Calculations with r2SCAN in VASP 6.6.1 are used to find at which biaxial strain in the (100) plane the strain normal to the plane of Cu3PTe4 (I-42m) equals 2.4 %, within 0.2 %. Calculations are available only at -2, -1, +1 and +2 %.

The calculation at -1 %, the first in the series, gives 1.2 %.

The value found up to this point is too low. A crystal that is stretched in a plane usually gets thinner across it, so the search moves to -2 %, where the result is 2.3 %. The result is within the tolerance, and with that the search is complete after two runs.